Determination of the pressure at which Bi2Se3 (R-3m) attains a target lattice parameter c

The aim is to find the pressure at which the lattice parameter c of Bi2Se3 (R-3m) equals 27.611 Å to within 0.070 Å. Calculations were performed with PBE+D3 in SIESTA. Within this data set, the setting takes the values 0, 1.5, 3 and 6 GPa only.

The first run, at 0 GPa, gives 28.627 Å. The value obtained so far is too high, and pressure usually shortens the lattice parameters. The search therefore moved to 1.5 GPa, where the result is 27.998 Å.

A straight line through the last two runs reaches the target at about 2.4 GPa. The nearest available setting is 3 GPa, which gives 27.646 Å. This meets the target within the tolerance, so the search terminates.